Using revTPSS in VASP, we calculate the band gap of 15 crystals that contain gallium one by one until a value of 0.62 eV, within 0.10 eV, is found. The crystal structures had been relaxed with PBEsol before these calculations. As a guide, the known values of the mean atomic mass are listed below for each candidate.

| candidate | structure | mean atomic mass (u) |
|---|---|---|
| AlGa2P3 | Imm2 | 43.2 |
| Ga4SbAs2P3 | Cm | 64.3 |
| Ga5Sb2As2P | R3m | 77.3 |
| Ga2Tl2Bi3Sb | Pm | 162.1 |
| YGa3In2N6 | P3m1 | 51.0 |
| YScGaN3 | I4mm | 40.9 |
| Y3AlGa4N8 | C222 | 42.8 |
| LiGaSeS | P2/c | 46.9 |
| Al2GaSb3 | P3m1 | 81.5 |
| AlGaO3 | R32 | 28.9 |
| Ga3SbN4 | Amm2 | 48.4 |
| GaInSb2 | R3m | 107.0 |
| GaBiO3 | R-3 | 65.3 |
| AlGa2AsP2 | I-4m2 | 50.5 |
| Ga5Sb4As | R3m | 91.1 |

Earlier results for crystals that contain gallium show a tendency for the band gap to be smaller when the mean atomic mass is higher. This is used to guide the selection.

Starting with Y3AlGa4N8, we obtain a band gap of 1.83 eV.

The result lies above the target. Moving to a higher mean atomic mass, we calculate Al2GaSb3 (mean atomic mass 81.5 u) and find 0.66 eV.

The result for Al2GaSb3, 0.66 eV, is within the tolerance, which completes the search after two runs.